**Longitudinal speed of sound among crystals that contain hafnium**

Among 12 crystals that contain hafnium, which one has a longitudinal speed of sound of 5.3 km/s, within 0.1 km/s? Calculations with MACE-MPA-0 in MACE check one candidate at a time. Earlier calculations give the volume per atom of each candidate. The table lists them.

\begin{tabular}{lrr}
\hline
candidate & structure & volume per atom (Å³) \\
\hline
KHf2RuO6 & C2/m & 14.99 \\
HfCr3N4 & Pm-3m & 9.73 \\
ZrHfCN & P4/mmm & 12.24 \\
ZrHfCoP & P2\_1/m & 16.29 \\
CaHfTa2O8 & P2 & 12.74 \\
HfTaSi2 & P4/mmm & 17.73 \\
Hf4Al6CuAu & C2/m & 17.16 \\
HfTi2CN2 & I4mm & 10.59 \\
Hf2BC & R-3m & 13.39 \\
Zr2Hf3TiN6 & Cm & 11.56 \\
HfTiCN & P4mm & 11.14 \\
HfSnTe4 & I-4 & 39.57 \\
\hline
\end{tabular}

For crystals that contain hafnium, those with a larger volume per atom mostly have a lower longitudinal speed of sound. This guides the choice.

We begin with ZrHfCN and get 7.3 km/s. This is too high, so we need a larger volume per atom. HfTaSi2 has 17.73 Å³. Its result is 4.8 km/s. Draw a straight line through the last two results. It meets the target at a volume per atom of about 16.63 Å³. So we try ZrHfCoP, whose volume per atom is 16.29 Å³. It gives 5.0 km/s. That is too low. So a crystal with a smaller volume per atom is next: KHf2RuO6, with 14.99 Å³. It gives 4.1 km/s. KHf2RuO6 went the wrong way, against the rule of thumb. The volume per atom alone does not decide the result. We continue. To raise the result, a candidate with a smaller volume per atom is selected, namely CaHfTa2O8 (12.74 Å³). It yields 5.3 km/s. This crystal fits. The search stops here.